Finding the biaxial strain in the (0001) plane that gives CdHgSeS (P3m1) a chosen density

The task is to find the biaxial strain in the (0001) plane at which CdHgSeS (P3m1) has a density of 6.663 g/cm³, within 0.010 g/cm³. The calculations use PET-OMAD-S in UPET. The available settings are limited to -3, -2, -1 and 0 %.

A first calculation at 0 % yields 6.593 g/cm³. So far the value is too low. It is known that stretching a crystal usually lowers its density. This points to -2 % as the next setting. The result is 6.740 g/cm³. The linear estimate from the last two runs is about -1.0 %. The next run uses the nearest available setting, -1 %, and gives 6.666 g/cm³. This is within the tolerance. The search ends.